Goal: the biaxial strain in the (001) plane at which the volume per atom of Ga3AlAs4 (P-4m2) reaches 23.568 Å³, within 0.050 Å³. Calculations with GFN1-xTB in tblite 0.8.0 answer this. Calculations can be run at -1, 0, +1 and +2 % and at no other settings.

The first result, at 0 %, is 23.415 Å³. So far the result is too low, and stretching a crystal usually gives it more volume. The search therefore moves to +1 %, giving 23.652 Å³. Outcome: no suitable setting. The results for the neighbours 0 % and +1 % enclose 23.568 Å³, both outside the tolerance. +1 % is closest, giving 23.652 Å³. The line through both results meets the target at roughly +0.6 %.